Films that contain gallium: locating a target band gap

The target is a band gap of 2.144 eV, within 0.080 eV, among 13 films that contain gallium. Each candidate is calculated in turn with PBE, using GPAW.

Below, the mean nearest-neighbour distance of each candidate is given as found in earlier calculations.

```
candidate         crystal structure                     film  mean nearest-neighbour distance (Å)
LiHfGa(11-20)                 P-6m2                   11.0 Å                               2.6471
AlGa2AsP2(11-20)               P3m1                    3.9 Å                               2.3455
GaInBiAs(11-20)                 R3m                    4.5 Å                               2.5788
GaInSbAs(100)                  Pmm2                    6.6 Å                               2.6448
Ga3SbAs2(100)                 I-4m2                    4.2 Å                               2.4804
Al6GaSi(100)                      –  13 Å, Si at the surface                               2.7529
Al2GaP3(100)                  I-4m2                    3.9 Å                               2.3109
Ga2BiSb(110)                  I-42d                    6.7 Å                               2.7112
AlGa3Bi2As2(010)                 Cm                    4.3 Å                               2.5283
GaIr(110)                 CsCl type                   10.8 Å                               2.5880
GaInAs2(100)                     C2                   21.1 Å                               2.5369
ZnGa4PtGe4(010)                   –  12 Å, Ge at the surface                               2.6185
NaLaGa8(010)                   C2/m                    8.9 Å                               2.7593
```

Earlier results for films that contain gallium show that those with a larger mean nearest-neighbour distance mostly have a smaller band gap. This guides the choice among the candidates.

For Ga2BiSb(110), the first candidate, the calculation gives 0.000 eV.

Since the result falls short of the target, AlGa2AsP2(11-20) follows, its mean nearest-neighbour distance being smaller at 2.3455 Å. The result is 1.938 eV.

The value is below the target. A candidate with a smaller mean nearest-neighbour distance, Al2GaP3(100) at 2.3109 Å, gives 2.179 eV.

The search ends here, since this crystal meets the target of 2.144 eV.